# Adjusting the strain along [001] under uniaxial stress to reach a required band gap of SnSeS (P2/m)

A band gap of 0.605 eV, within 0.010 eV, is targeted for SnSeS (P2/m) by varying the strain along [001] under uniaxial stress. All runs were made in PySCF with PBEsol+D3(BJ). Prior to these calculations, the geometries were relaxed using another method, PBE+D3(BJ). Only a fixed set of settings can be used for the runs, namely 0, +1, +2 and +3 %.

At 0 %, a value of 0.632 eV is obtained.

+1 % was taken next, giving 0.582 eV. This follows because the first run, made at an extreme setting, was too high, so only settings on one side were left. The closest result is 0.582 eV, obtained with +1 %, and it is still outside the tolerance. The target of 0.605 eV lies between the results for 0 % and +1 %, which are neighbouring settings, so no further setting can be tried. Linear interpolation gives about +0.5 % as the point where the target would be reached.